## Finding the thickness of a film with (11-20) faces at which ZnCdO2 (P3m1) reaches a target band gap

Using the unnamed code with PBEsol, we search for the thickness of a film with (11-20) faces that gives ZnCdO2 (P3m1) a band gap of 0.41 eV, accepting any result within 0.02 eV of this value. Runs are available at 6.7, 10.1, 13.5 and 16.8 Å and at no other setting.

We begin at 10.1 Å, where the calculation yields 0.66 eV. Since the value is too high and a single point cannot indicate which way to proceed, a second run at 16.8 Å follows. It gives 0.42 eV. With this value inside the tolerance, the search is complete after two runs.